Matching a target effective hole mass among crystals that contain zinc

Among 9 crystals that contain zinc, one with an effective hole mass of 0.234 mₑ, within 0.008 mₑ, was sought. Candidates were calculated one after another with PBE+D3, using SIESTA.

The following table lists the band gap of every candidate, as obtained in earlier calculations.

<table>
<tr><th>candidate</th><th>band gap (eV)</th></tr>
<tr><td>Zn2TeSe (P3m1)</td><td>0.557</td></tr>
<tr><td>MgZnO2 (R-3m)</td><td>2.577</td></tr>
<tr><td>Zn6TeSeS4 (R3)</td><td>1.573</td></tr>
<tr><td>ZnBeGe2As2P2 (C2)</td><td>0.661</td></tr>
<tr><td>MgZnSe2 (R3m)</td><td>1.799</td></tr>
<tr><td>Zn3Cd5Te8 (Cm)</td><td>0.861</td></tr>
<tr><td>Zn2HgS3 (P6_3mc)</td><td>0.927</td></tr>
<tr><td>LiZnP (half-Heusler)</td><td>1.332</td></tr>
<tr><td>MgZn4Se5 (R3m)</td><td>1.536</td></tr>
</table>

For crystals that contain zinc, earlier results indicated that the effective hole mass was mostly larger where the band gap was larger. This rule guided the search.

The search began with ZnBeGe2As2P2, which gave 0.176 mₑ. A candidate with a larger band gap was needed because the result was too low. Zn3Cd5Te8, with 0.861 eV, gave 0.190 mₑ. The straight line through the last two points reached the target at a band gap near 1.490 eV. The next candidate was therefore MgZn4Se5, whose band gap is 1.536 eV. It gave 0.295 mₑ. Taking a linear estimate through the two latest results, the target corresponded to a band gap of about 1.144 eV. LiZnP came nearest with 1.332 eV and gave 0.230 mₑ. As this crystal met the target of 0.234 mₑ, it was taken as the result of the search.